# Search among crystals of space group Pnma for a specified minimum direct gap

Among 13 crystals of space group Pnma, the one with a minimum direct gap of 0.92 eV, within 0.20 eV, was sought. The minimum direct gap was calculated for one candidate at a time with PBE in VASP.

The following table gives the volume per atom of the candidates, taken from earlier calculations.

| candidate | volume per atom (Å³) |
|---|---|
| SrH2 | 14.950 |
| LaF3 | 14.640 |
| Ba2ZnS3 | 27.478 |
| In2SiO5 | 13.892 |
| Li3PO4 | 10.106 |
| CaH2 | 11.899 |
| TlAgTe | 29.046 |
| YAlO3 | 10.437 |
| BaH2 | 18.483 |
| CuSbS2 | 21.291 |
| CaCO3 | 12.906 |
| CuSbSe2 | 24.568 |
| MgAl2O4 | 9.292 |

For crystals of space group Pnma, earlier results indicate that the minimum direct gap is mostly smaller where the volume per atom is larger. This was taken into account when the candidates were chosen.

The first candidate is CuSbSe2, whose minimum direct gap was calculated as 0.63 eV.

A crystal with a smaller volume per atom was needed after this low value, and CuSbS2, at 21.291 Å³, was calculated, giving 0.85 eV.

Since the result corresponds to the target of 0.92 eV, this crystal was taken as the one sought.